# The volume per atom of HfNbCrN3 (P3m1) as a function of strain along [0001] under uniaxial stress

Calculations with PBEsol in Quantum ESPRESSO 7.5 serve to find the strain along [0001] under uniaxial stress that brings the volume per atom of HfNbCrN3 (P3m1) to 10.06 Å³, to within 0.01 Å³. Calculations are available only at -1, 0, +1 and +2 %, so the answer must be chosen from these settings.

The search begins at 0 % with a value of 10.10 Å³. It is known that stretching a crystal usually gives it more volume. The present value is too high, so the search moves to -1 % and obtains 10.06 Å³. This agrees with the target of 10.06 Å³ within the tolerance, so the search ends after two runs.